Our task is to find the strain along [001] under uniaxial stress at which BaTe (rock salt) has a transverse strain of -0.24 %, within 0.03 %. Calculations with r2SCAN, run in VASP, will answer it. Only the settings -2.4, -1.2, +1.2 and +2.4 % are open to calculation, and no values in between can be tried.

At +1.2 %, the starting point, the result is -0.13 %.

So far the value is too high. Physics gives a clear hint here: a crystal that is stretched in one direction usually shrinks across it. Following that hint, we move to +2.4 % and obtain -0.26 %. This result lies within the tolerance, which completes the search.